Finding a target band gap among crystals that contain titanium

This memo tracks a search through 9 crystals that contain titanium for a band gap of 2.43 eV, within 0.10 eV. Each candidate is run separately with rSCAN in Quantum ESPRESSO. We did not relax the structures in this step. That had already been done with r2SCAN. For reference, the known values of mean atomic mass are:

| candidate | structure | mean atomic mass (u) |
|---|---|---|
| ZrTi3Si4 | Pm | 43 |
| TiO2 | P6_3/mmc | 27 |
| CaTiAl2O6 | R32 | 24 |
| HfTi2SiO8 | Pm | 36 |
| TiMn2 | P6_3/mmc | 53 |
| CaTiO3 | cubic perovskite | 27 |
| HfTiNb2Si8 | P2 | 53 |
| BaSrHfTiO6 | P4/mmm | 55 |
| HfTiTa2Si8 | P2 | 68 |

Within crystals that contain titanium, the band gap is mostly smaller when the mean atomic mass is higher, based on earlier results. We lean on that here.

We start with HfTiNb2Si8. Its band gap is 0.00 eV. We fell short, so the next pick has a lower mean atomic mass. That is CaTiO3, with 27 u, giving 2.45 eV. The search is done, since this crystal is the match. Total: two runs.